# The effective electron mass of ZrTiPb2O6 (R3m) as a function of biaxial strain in the (0001) plane

For ZrTiPb2O6 (R3m), we want the biaxial strain in the (0001) plane at which its effective electron mass equals 1.405 mₑ within 0.010 mₑ. Runs with r2SCAN in VASP 6.6.1 settle this. The settings available for the runs were -1, -0.5, 0, +0.5 and +1 %, and no others.

The search begins at 0 %, with a result of 1.341 mₑ. Since the value is too low and one run leaves the direction open, we add a run at +0.5 %, giving 1.400 mₑ. With this result inside the tolerance, we can stop the search.